Which of the films that contain indium has the wanted electron affinity

Which of 11 films that contain indium gives an electron affinity of 4.51 eV? We accept results within 0.06 eV. Calculations use PBE in Quantum ESPRESSO, one candidate at a time. For each candidate, the band gap is known from earlier calculations. The table lists these values.

```json
[
  {"candidate": "Sc2InN3(001)", "crystal structure": "Immm", "film": "14.5 Å", "band gap (eV)": 0.40},
  {"candidate": "In6BiSb3P2(11-20)", "crystal structure": "–", "film": "7 Å, P at the surface", "band gap (eV)": 0.42},
  {"candidate": "In3SbAs2(110)", "crystal structure": "–", "film": "13 Å, Sb at the surface", "band gap (eV)": 0.26},
  {"candidate": "In5As4P(11-20)", "crystal structure": "R3m", "film": "6.5 Å", "band gap (eV)": 0.59},
  {"candidate": "InAs(110)", "crystal structure": "zinc blende", "film": "8.8 Å", "band gap (eV)": 0.78},
  {"candidate": "KInTe2(101)", "crystal structure": "I4/mcm", "film": "11.3 Å", "band gap (eV)": 1.28},
  {"candidate": "Sc4AlInN6(010)", "crystal structure": "Pmmn", "film": "14.2 Å", "band gap (eV)": 0.55},
  {"candidate": "Al2In3Sb3As2(100)", "crystal structure": "Imm2", "film": "6.7 Å", "band gap (eV)": 0.16},
  {"candidate": "AlInCu2O4(11-20)", "crystal structure": "P-3m1", "film": "7.8 Å", "band gap (eV)": 0.29},
  {"candidate": "Sc2AlInN4(11-20)", "crystal structure": "P3m1", "film": "8.7 Å", "band gap (eV)": 1.41},
  {"candidate": "InCu3O2(100)", "crystal structure": "P2", "film": "4.6 Å", "band gap (eV)": 0.86}
]
```

We pick candidates using earlier results for films that contain indium. In that group, a larger band gap mostly means a smaller electron affinity.

The search begins with Sc4AlInN6(010), which gives 2.77 eV. The value falls short. Al2In3Sb3As2(100) has a smaller band gap, namely 0.16 eV. We calculate it and get 4.55 eV. This crystal meets the target of 4.51 eV within the tolerance. We stop here, after two runs.